Using r2SCAN in VASP, we look for the biaxial strain in the (010) plane at which In2TeSe (Fmmm) reaches a mean nearest-neighbour distance of 2.8738 Å, allowing 0.0010 Å either way. Runs can only be done at the following settings: -2.25, -1.5, -0.75 and 0 %.

We start at 0 % and get 2.9014 Å. So far the result is too high. The physics helps here: stretching a crystal usually moves its atoms apart. Following that, we go to -0.75 %, which gives 2.8920 Å. A linear estimate from the last two runs gives about -2.20 %. The nearest setting we can use is -2.25 %, and it gives 2.8732 Å. The target of 2.8738 Å is met within the tolerance, and the search ends here.